Which biaxial strain in the (0001) plane gives MgZn3O4 (P3m1) a mean nearest-neighbour distance of 1.9604 Å, within 0.0006 Å? Runs with LDA in SIESTA 5.4.2 are carried out until this is settled. The setup permits calculations at -1, -0.5, 0, +0.5 and +1 %, and no other values can be chosen.

A first calculation is made at −1 %. The result is 1.9476 Å.

It is known that stretching a crystal usually moves its atoms apart. With the present value too low, the search therefore continues with 0 %, and the result is 1.9540 Å.

A straight line through the last two runs reaches the target at about +1.00 %. The nearest available setting is +1 %, which gives 1.9602 Å.

The result falls within the tolerance, and the search stops after three runs.